The task: find, among 14 crystals that contain zinc, a crystal whose c-axis lattice thermal conductivity at 300 K is 20.02 W/(m K) within 0.80 W/(m K). We run PET-OMat-S+D3(BJ) in UPET 0.3.1, one candidate at a time. The table shows the Debye temperature of every candidate, taken from earlier calculations.

| candidate | elastic Debye temperature (K) |
|---|---|
| Zn2BeS3 (R3m) | 414.51 |
| Zn2BeS3 (P3m1) | 412.85 |
| Mg4ZnO5 (I4/mmm) | 802.92 |
| ZnSiN2 (R-3m) | 652.60 |
| Zn3HgSeS3 (R3m) | 258.61 |
| CsZnAs (P-6m2) | 207.53 |
| Zn3TeS2 (P3m1) | 281.16 |
| CsZnSb (P-6m2) | 188.95 |
| Zn3CdO4 (P-4m2) | 320.69 |
| Zn3CdSeS3 (R3m) | 286.86 |
| Zn2TeSe (I-42d) | 235.52 |
| Zn2HgTe2Se (I-4m2) | 190.33 |
| ZnO (wurtzite) | 407.13 |
| Zn2HgS3 (R3m) | 261.28 |

The choice follows a trend seen for crystals that contain zinc. Earlier results show that a higher Debye temperature mostly comes with a higher c-axis lattice thermal conductivity at 300 K.

Starting with Zn2HgS3, we get 1.20 W/(m K).

The result falls short, so we pick Zn2BeS3 (R3m), whose Debye temperature is higher at 414.51 K. We get 19.51 W/(m K).

That matches the target 20.02 W/(m K) within the tolerance, so this is the crystal we wanted.